My goal was to find, among 10 crystals that contain zinc, one whose band gap comes to 1.74 eV within 0.07 eV. I ran LMBJ calculations in VASP 6.6.1 for one candidate at a time. The structures themselves come from an earlier relaxation with r2SCAN.

For guidance I used the known mean atomic mass of each candidate, given in this table.

| candidate | structure | mean atomic mass (u) |
|---|---|---|
| Zn3CdO4 | R-3m | 46.57 |
| ZnCd3Se4 | P3m1 | 89.81 |
| ZnBeS2 | Pmc2_1 | 34.63 |
| Zn2AlAgO4 | I-42m | 41.20 |
| ZnCd3S4 | P3m1 | 66.36 |
| MgZn3O4 | P-4m2 | 35.56 |
| Zn2AlAgS3O | Cm | 47.22 |
| Zn2AlAgSO3 | Cm | 43.21 |
| MgZn3O4 | R-3m | 35.56 |
| ZnCd3Te4 | P3m1 | 114.13 |

The choice was guided by earlier results on crystals that contain zinc: those with a higher mean atomic mass mostly have a smaller band gap.

I began with MgZn3O4 (P-4m2) and found a band gap of 3.18 eV. Too high. Next I took ZnCd3Se4, whose mean atomic mass is higher (89.81 u), and got 2.05 eV. The last two points, on a straight line, suggest a mean atomic mass of about 104.69 u. Among those left, ZnCd3Te4 is nearest with 114.13 u. It came out at 1.77 eV. That makes this the crystal I was after, matching 1.74 eV closely enough.